Which of 15 crystals of two elements has a transverse speed of sound of 1.375 km/s, to within 0.100 km/s? We calculate the transverse speed of sound for one candidate at a time, using PBEsol in the unnamed code.

The mean nearest-neighbour distance of every candidate is already known from earlier calculations, and the values are collected in the following table.

```
candidate   structure  mean nearest-neighbour distance (Å)
Nb2N3           P-3m1                               1.8460
SiC              C2/m                               1.7481
Nb2Mo3           R-3m                               2.7284
Nb8Ru          I4/mmm                               2.7721
LiAu8          I4/mmm                               2.8161
W4C3             Cmmm                               2.1432
V6Mo              R-3                               2.5313
LaZn        CsCl type                               3.1946
Mo3Si           Pm-3n                               2.5015
CoAg3      Cu3Au type                               2.7849
TaB2           P6/mmm                               1.9953
Si7Sn              Pm                               2.3737
AlRu        CsCl type                               2.5767
ThRh             Cmcm                               2.8509
NbRh3      Cu3Au type                               2.7190
```

For crystals of two elements, earlier results indicate that mean nearest-neighbour distance and transverse speed of sound mostly run against each other. A larger mean nearest-neighbour distance tends to mean a smaller value of transverse speed of sound, and we let this steer the search.

The first candidate is V6Mo, and its transverse speed of sound comes out as 2.690 km/s. The value lies above the target, so the next candidate should have a larger mean nearest-neighbour distance. We take ThRh, with 2.8509 Å, and obtain 1.331 km/s. This crystal is therefore the one we were looking for.